# The elastic constant C11 of crystals of space group R-3m and a search for a chosen value

Suppose we want a crystal with an elastic constant C11 of 76.8 GPa, give or take 9.0 GPa, among 9 crystals of space group R-3m. We calculate the elastic constant C11 of the candidates one by one with MACE-MPA-0+D3(BJ), using MACE 0.3.16. Earlier calculations already give the mean nearest-neighbour distance of each candidate, as listed in the following table.

```
candidate,mean nearest-neighbour distance (Å)
KSbS2,2.88
AlGaAg2O4,2.01
LiCoO2,1.99
LiInO2,2.21
Mg4Zn3O7,2.12
Bi2S3,2.78
Mg3Zn2O5,2.12
Mg2TeSe,2.79
NaTlSe2,2.89
```

For crystals of space group R-3m, earlier results show that the mean nearest-neighbour distance and the elastic constant C11 mostly move in opposite directions, so that a larger mean nearest-neighbour distance goes with a lower elastic constant C11. We used this trend to pick the next candidate.

1. The calculation for Mg2TeSe, the first candidate, gives 105.2 GPa.
2. That lies above the target, so we move to NaTlSe2, which has a larger mean nearest-neighbour distance of 2.89 Å. The calculation gives 63.1 GPa.
3. A linear estimate from the last two results points to a mean nearest-neighbour distance of roughly 2.86 Å. Among the crystals not yet calculated, KSbS2 is nearest at 2.88 Å, and we obtain 76.3 GPa.

That matches the target of 76.8 GPa, and so this crystal is the one sought. The search took three runs in total.